Out of 12 crystals of space group Pm-3m, one with a volume per atom of 10.18 Å³ is wanted, within 0.50 Å³. The volume per atom of each candidate is calculated separately, with PBEsol in the unnamed plane-wave code.

Each candidate's mean atomic mass is already available and is shown in the table below.

```
candidate  mean atomic mass (u)
Ca3SbN                    51.20
TiO                       31.93
Ga3InN                    67.60
Rh3GaC                    78.09
C                         12.01
Na3HSe                    29.79
In                       114.82
Be                         9.01
SrB6                      21.78
Au                       196.97
Zr                        91.22
Be3BiSb                   71.56
```

The selection is guided by a trend seen in earlier results for crystals of space group Pm-3m: a higher mean atomic mass mostly comes with a larger volume per atom.

The first candidate is C, and its volume per atom comes out at 5.46 Å³. The result is below the target. We therefore move to a crystal with a higher mean atomic mass, namely Ca3SbN (51.20 u), which gives 22.16 Å³. A linear estimate from the last two results places the target near a mean atomic mass of 23.09 u. The closest remaining candidate is SrB6 (21.78 u), which gives 10.38 Å³. The result lies within the tolerance, which makes this the crystal the search set out to find.